At which strain along [11-20] under uniaxial stress does the volume per atom of CaGa2As2 (R-3m) come to 22.85 Å³, within 0.02 Å³? Calculations with PET-OMAD-S in UPET answer this. No values are stored for settings other than -2, -1, 0, +1 and +2 %.

At 0 %, the starting run gives 22.61 Å³. So far the result is too low, and stretching a crystal usually gives it more volume. This points to +1 % as the next setting. It gives 22.72 Å³. A straight line through the last two runs reaches the target at about +2.2 %. The nearest available setting is +2 %, which gives 22.84 Å³. That result is close enough to 22.85 Å³, and the search stops after three runs.